The question is at which pressure the maximum atomic spin moment of LaFeS3 (R3m) reaches 2.211 μB, within 0.030 μB. Calculations with PBE in Quantum ESPRESSO answer it. Runs are available only at the following settings: 0, 1.5, 3, 4.5 and 6 GPa.

A first calculation at 6 GPa yields 2.135 μB.

The opening run used the extreme setting at one end. Its value lay below the target. The remaining candidates all lie on one side of it. Of these, 3 GPa comes next. It yields 2.415 μB.

By a linear estimate, the target lies near 5.2 GPa. The next run uses 4.5 GPa, which is nearest. It gives 2.275 μB.

The results for 4.5 GPa and 6 GPa straddle 2.211 μB. The two settings are neighbours, so no setting lies between them. Neither result is close enough. The closest setting is 4.5 GPa, with a value of 2.275 μB. The target would be reached at about 5.2 GPa on a straight line.

Every run is listed in the table that follows. The rows keep the order in which the runs were made.

```json
[
  {"pressure (GPa)": 6, "max. spin moment of an atom (μB)": 2.135},
  {"pressure (GPa)": 3, "max. spin moment of an atom (μB)": 2.415},
  {"pressure (GPa)": 4.5, "max. spin moment of an atom (μB)": 2.275}
]
```